Locating, among films with (11-20) faces, a crystal of given ionisation energy

Which of 15 films with (11-20) faces reaches an ionisation energy of 8.855 eV, within 0.100 eV? To answer this, I computed the ionisation energy of one candidate at a time with HSE06@PBE in GPAW 26.7.0. All calculations start from structures that I relaxed previously with PBEsol.

From earlier calculations, I compiled the band gap of all candidates, as listed below.

| candidate | crystal structure | film | band gap (eV) |
|---|---|---|---|
| AlIn2P3(11-20) | P3m1 | 4.1 Å | 2.636 |
| ZnCd2Te2Se(11-20) | P3m1 | 6.6 Å | 2.253 |
| ZnSiN2(11-20) | P3m1 | 7.6 Å | 2.533 |
| NaYSO(11-20) | P3m1 | 6.4 Å | 3.719 |
| ZnS(11-20) | wurtzite | 11.3 Å | 3.787 |
| SrMoSnO6(11-20) | P312 | 8.0 Å | 3.374 |
| AlInO3(11-20) | R3m | 9.7 Å | 2.956 |
| AlIn3P4(11-20) | P3m1 | 10.2 Å | 2.168 |
| Zn5Si5C5S3O2(11-20) | – | 8 Å, O at the surface | 1.396 |
| NaSbTeSe(11-20) | R3m | 4.2 Å | 2.251 |
| Cd2PI(11-20) | P3m1 | 10.9 Å | 1.748 |
| SrCdF4(11-20) | R-3m | 4.0 Å | 6.513 |
| Al2GaP3(11-20) | P3m1 | 5.8 Å | 1.156 |
| MgZn3Se2S2(11-20) | P3m1 | 3.9 Å | 4.058 |
| In2AsP(11-20) | R3m | 8.5 Å | 1.653 |

The choice of candidates was guided by earlier results for films with (11-20) faces, in which a larger band gap was mostly accompanied by a higher ionisation energy. I began with NaYSO(11-20) and found an ionisation energy of 5.565 eV. Since the result is below the target, the next candidate was SrCdF4(11-20), with a larger band gap of 6.513 eV. This gave 8.822 eV. With this result inside the tolerance, I identified this crystal as the one sought.